Target surface energy search across films with (10-10) faces that contain sulfur

This search covers 8 films with (10-10) faces that contain sulfur. The aim is a surface energy of 0.86 J/m², within 0.01 J/m², calculated with Stillinger-Weber in LAMMPS, one crystal after another.

The table lists the mean nearest-neighbour distance of every candidate, taken from earlier calculations.

```json
[
  {"candidate": "Zn2CdHg3Se3S3(10-10)", "crystal structure": "P31m", "film": "6.2 Å", "mean nearest-neighbour distance (Å)": 2.45},
  {"candidate": "ZnS(10-10)", "crystal structure": "wurtzite", "film": "6.6 Å", "mean nearest-neighbour distance (Å)": 2.34},
  {"candidate": "Zn3Se2S(10-10)", "crystal structure": "P6_3mc", "film": "10.3 Å", "mean nearest-neighbour distance (Å)": 2.40},
  {"candidate": "CdS(10-10)", "crystal structure": "P6_3mc", "film": "10.9 Å", "mean nearest-neighbour distance (Å)": 2.53},
  {"candidate": "HgS(10-10)", "crystal structure": "wurtzite", "film": "14.4 Å", "mean nearest-neighbour distance (Å)": 2.54},
  {"candidate": "Cd6TeSe2S3(10-10)", "crystal structure": "P31m", "film": "13.0 Å", "mean nearest-neighbour distance (Å)": 2.56},
  {"candidate": "Zn3Cd3TeSe3S2(10-10)", "crystal structure": "P31m", "film": "18.9 Å", "mean nearest-neighbour distance (Å)": 2.47},
  {"candidate": "Zn2SeS(10-10)", "crystal structure": "P6_3mc", "film": "6.7 Å", "mean nearest-neighbour distance (Å)": 2.38}
]
```

Among films with (10-10) faces that contain sulfur, a larger mean nearest-neighbour distance mostly goes with a lower surface energy, according to earlier results. The search uses this to pick candidates.

We start with ZnS(10-10) and get 1.03 J/m².

Above target, so a larger mean nearest-neighbour distance is next: Zn2CdHg3Se3S3(10-10) (2.45 Å) gives 0.78 J/m².

The linear estimate from the last two results points to a mean nearest-neighbour distance near 2.41 Å. The closest remaining candidate is Zn3Se2S(10-10), at 2.40 Å. Result: 0.87 J/m².

This crystal is the one the search looks for, so it stops here.